The search covers 10 crystals of three elements. Goal: a Debye temperature of 559.9 K, within 10.0 K. Each candidate is run separately with PET-OMat-S in UPET.

Candidates and their mean nearest-neighbour distance, from earlier calculations:

```
candidate,structure,mean nearest-neighbour distance (Å)
BaSc2Zr,P-6m2,3.2158
CuAg2Rh,Cmmm,2.7470
Co2PtSi6,P-3m1,2.3114
MgCuSe2,R3m,2.4592
ZrHf3Mn8,P3m1,2.5703
Hg5Te2S3,R3m,2.6443
Co3Pd3Pt2,P4mm,2.5959
NiMoSi2,Pmn2_1,2.3856
ZrRu3C,Pm-3m,2.2146
CoNiPt,P3m1,2.5163
```

In earlier results on crystals of three elements, mean nearest-neighbour distances and Debye temperatures mostly move in opposite directions: a larger mean nearest-neighbour distance, a lower Debye temperature. That guides the choice. Starting with ZrHf3Mn8 gives 271.7 K. Too low. A crystal with a smaller mean nearest-neighbour distance comes next: ZrRu3C, at 2.2146 Å. It gives 560.4 K. That matches 559.9 K within the tolerance, so this is the crystal.